Search for a target longitudinal speed of sound among crystals that contain magnesium

The question considered is which of 14 crystals that contain magnesium reaches a longitudinal speed of sound of 4.170 km/s, with a tolerance of 0.100 km/s. The longitudinal speed of sound is computed candidate by candidate, with MACE-MPA-0 in MACE.

Earlier calculations give the following values of mean nearest-neighbour distance for the candidates.

\begin{tabular}{lrr}
\hline
candidate & structure & mean nearest-neighbour distance (Å) \\
\hline
MgMn2CdO4 & Pm & 2.05 \\
Mg2SiSnN4 & Ama2 & 1.89 \\
MgHgSn2As4 & I-4 & 2.66 \\
MgTiPtO4 & Imma & 2.00 \\
MgZn5O6 & Cm & 2.00 \\
MgZn2CdO4 & Amm2 & 2.02 \\
MgGeAsP & P-4 & 2.44 \\
LiMgP & Pnma & 2.56 \\
MgCo5O6 & Cm & 1.99 \\
MgTe & zinc blende & 2.81 \\
MgCdSeS & P3m1 & 2.57 \\
Mg2Zn3CdS6 & P31m & 2.39 \\
MgZn5O6 & R3 & 2.00 \\
Mg2ZnHg3O6 & C2/m & 2.04 \\
\hline
\end{tabular}

Among crystals that contain magnesium, a larger mean nearest-neighbour distance has mostly gone with a lower longitudinal speed of sound in earlier results, and the search uses this as a guide.

1. MgHgSn2As4 is taken first. Its longitudinal speed of sound comes out as 3.425 km/s.
2. This result is too low. A crystal with a smaller mean nearest-neighbour distance is therefore next. This is MgGeAsP, with a mean nearest-neighbour distance of 2.44 Å. It gives 5.080 km/s.
3. On a straight line through the last two points, the target corresponds to a mean nearest-neighbour distance of approximately 2.56 Å. The nearest remaining crystal, LiMgP (2.56 Å), gives 6.888 km/s.
4. LiMgP moved the result away from the target, showing that the mean nearest-neighbour distance is not all that matters. As the result exceeds the target, the next candidate should have a larger mean nearest-neighbour distance. MgCdSeS, with 2.57 Å, yields 4.173 km/s.

This value lies within the tolerance, which identifies the crystal sought. The search stops after four runs.